We look for the biaxial strain in the (0001) plane at which BaCa2F6 (P-3m1) has a volume per atom of 15.675 Å³. A result within 0.030 Å³ of this counts as a match. All runs use PBEsol in VASP. To answer this, we work with a short list of settings: -1.6, -0.8, 0, +0.8 and +1.6 %. No other settings can be used for the runs.

To start, we run the calculation at 0 %. It gives 15.418 Å³. At this point the result is too low. Here a basic fact helps us: stretching a crystal usually gives it more volume. Following it, we choose +1.6 % for the next run and obtain 15.691 Å³. Because this is within the tolerance, the search is finished after two runs. An interpolation between the runs places exactly 15.675 Å³ at roughly +1.506 %.